**Identifying a crystal of suitable ionisation energy among films with (10-10) faces**

This section searches 9 films with (10-10) faces for an ionisation energy of 6.57 eV, with a tolerance of 0.05 eV. Each candidate is calculated in turn with r2SCAN using VASP.

The table below lists the mean nearest-neighbour distance of every candidate, taken from earlier calculations.

| candidate | crystal structure | film | mean nearest-neighbour distance (Å) |
|---|---|---|---|
| ZnTe(10-10) | P6_3mc | 11.1 Å | 2.58 |
| ScGaN2(10-10) | R-3m | 3.6 Å | 1.97 |
| BN(10-10) | wurtzite | 8.8 Å | 1.50 |
| Cd2SeS(10-10) | P6_3mc | 7.3 Å | 2.51 |
| SiO2(10-10) | R32 | 4.6 Å | 1.60 |
| GaAs(10-10) | wurtzite | 6.9 Å | 2.40 |
| Sn3N4(10-10) | P6_3/m | 7.6 Å | 2.01 |
| AlGa5N6(10-10) | P31m | 14.3 Å | 1.90 |
| MgO(10-10) | wurtzite | 5.7 Å | 1.89 |

Among films with (10-10) faces, a larger mean nearest-neighbour distance mostly goes with a smaller value of ionisation energy, according to earlier results. The search makes use of this.

The first candidate is GaAs(10-10), with an ionisation energy of 5.21 eV. To raise the value, the next candidate is MgO(10-10), with a smaller mean nearest-neighbour distance of 1.89 Å. Its result is 5.79 eV. This result is too low, so the next candidate has a smaller mean nearest-neighbour distance: BN(10-10), with 1.50 Å. It gives 6.54 eV. With this result the search for a crystal matching 6.57 eV is complete.